Problem: which of 14 point defects in crystals that contain hafnium has a change in volume per atom of 4.37 %, within 0.20 %? We calculate the change in volume per atom one candidate at a time, with PBE in SIESTA.

The table lists the distance to the site's neighbours of each candidate. These values come from earlier calculations.

```
candidate	crystal structure	defect	mean distance to neighbours (Å)
HfSnPb2O6	Amm2	8.33% N	2.1608
HfNbCN	R3m	25% Zr	2.2969
ZrHfGe2S8	P422	6.25% N	1.9295
Sr2HfRuO6	I4/m	16.7% N	2.0094
ZrHfN2	P-6m2	12.5% P	2.6059
Zr3HfS8	Pm	Y-doped, cell of 24 atoms	2.7486
HfZn2O4	spinel	Sc-doped, cell of 28 atoms	2.0050
HfTi2CN2	P3m1	12.5% Nb, +1% biaxial strain in the (0001) plane	2.2096
HfMoN2	P-6m2	25% C	2.2212
HfO2	P4_2/nmc	6.25% Si, +3% biaxial strain in the (001) plane	1.6955
HfZnCu2S4	I-4	Ag-doped, cell of 32 atoms	2.5304
ZrHf2C3	P2/m	8.33% B	2.3747
BaHfGe2Cl	Cc	25% Sn	2.8998
Ba2HfPbO6	P4/mmm	Sb-doped, cell of 40 atoms	2.0694
```

We can use a trend found in earlier results for point defects in crystals that contain hafnium. In these crystals, the change in volume per atom is mostly larger where the distance to the site's neighbours is larger. That guides our choice.

Step 1: calculate HfNbCN with 25% Zr. The result is 0.36 %.

We are below the target. We therefore move to a larger distance to the site's neighbours. The candidate BaHfGe2Cl with 25% Sn has 2.8998 Å and gives 4.42 %.

This lies within the tolerance. The search therefore stops at this crystal.